We look for the thickness of a film with (11-20) faces at which the work function of TaNb2N3 (P-6m2) reaches 4.294 eV, within 0.003 eV, and answer this with r2SCAN calculations in the unnamed plane-wave code. At present the workflow accepts just the settings 4.4, 5.9, 7.3 and 8.8 Å.

The first run, at 7.3 Å, gives 4.285 eV. We are below the target, but one result cannot show the direction. A second run at 5.9 Å gives 4.252 eV. We moved the wrong way. A run on the other side, at 8.8 Å, gives 4.293 eV. This lies within the tolerance, and the search closes after three runs.